Among 12 crystals that contain oxygen, the one with a volume per atom of 12.453 Å³ is to be found, to within 0.700 Å³. The candidates are calculated one at a time in VASP with PBE.

Before the search is started, the mean atomic mass is known for every candidate, as shown below.

| candidate | structure | mean atomic mass (u) |
|---|---|---|
| HfGeO4 | Ima2 | 52.5 |
| NaReO4 | I4_1/a | 45.5 |
| LaFeO3 | P3m1 | 48.6 |
| Ba2SO | P3m1 | 80.7 |
| Sr2NbGaO6 | Fm-3m | 43.4 |
| Nb2IrWO8 | Cmm2 | 57.5 |
| Li2MnCo3O8 | R3m | 26.7 |
| ScTaGe2O6 | Fm-3m | 46.7 |
| ZrWO5 | I4mm | 50.7 |
| LuTiB2O6 | R-3 | 34.0 |
| Li16Sb2N8O | R-3 | 17.9 |
| MnO | rock salt | 35.5 |

Among crystals that contain oxygen, a higher mean atomic mass has mostly been found together with a larger volume per atom in earlier results. The search is guided by this rule.

To begin with, the volume per atom of Ba2SO is calculated. It is 35.013 Å³. The value is too high. The next candidate is therefore LuTiB2O6, whose mean atomic mass of 34.0 u is lower, and 10.447 Å³ is found for it. The next candidate is chosen with a straight line through the last two results, which meets the target at a mean atomic mass of about 37.8 u. This is closest to MnO (35.5 u), which gives 10.992 Å³. The result lies below the target. For this reason NaReO4 is taken next, as its mean atomic mass is higher (45.5 u). A value of 14.982 Å³ is obtained. By a linear estimate through the last two points, a mean atomic mass of about 39.2 u would be needed. Of the candidates not yet calculated, Sr2NbGaO6 comes nearest, at 43.4 u, and its result is 12.671 Å³. With this crystal the target is reached, so no further candidates need to be calculated.